### A target minimum direct gap among crystals of space group P3 that contain oxygen

Which of 11 crystals of space group P3 that contain oxygen has a minimum direct gap of 2.896 eV, within 0.060 eV? The minimum direct gap is calculated for one candidate at a time with PBEsol in VASP 6.6.1.

Previous calculations supply the mean nearest-neighbour distance for all candidates. They are listed below.

```json
[
  {"candidate": "CsRbSn2Pb2O7", "mean nearest-neighbour distance (Å)": 2.159},
  {"candidate": "Ba2SrSi6N2O12", "mean nearest-neighbour distance (Å)": 1.772},
  {"candidate": "ZrSi2GeO8", "mean nearest-neighbour distance (Å)": 1.659},
  {"candidate": "ZrSiGe2O8", "mean nearest-neighbour distance (Å)": 1.707},
  {"candidate": "BaLi2MgAsPO8", "mean nearest-neighbour distance (Å)": 1.796},
  {"candidate": "Si3GeO8", "mean nearest-neighbour distance (Å)": 1.626},
  {"candidate": "Li2MgPbAsPO8", "mean nearest-neighbour distance (Å)": 1.781},
  {"candidate": "Si2GeSnO8", "mean nearest-neighbour distance (Å)": 1.682},
  {"candidate": "RbKAl2Ge2O8", "mean nearest-neighbour distance (Å)": 1.931},
  {"candidate": "ZrSi3O8", "mean nearest-neighbour distance (Å)": 1.647},
  {"candidate": "TiSi3O8", "mean nearest-neighbour distance (Å)": 1.634}
]
```

Among crystals of space group P3 that contain oxygen, a larger mean nearest-neighbour distance has in earlier results mostly gone together with a smaller minimum direct gap. The search draws on this tendency.

For Li2MgPbAsPO8, the first candidate, the calculation yields 4.435 eV. The next candidate, RbKAl2Ge2O8, has a larger mean nearest-neighbour distance of 1.931 Å, since the last result was too high. It gives 3.764 eV. The last two results define a straight line. It reaches the target at a mean nearest-neighbour distance of roughly 2.125 Å, so CsRbSn2Pb2O7, at 2.159 Å, is next. Its value is 2.873 eV. This lies within the tolerance. This crystal is the one that was sought.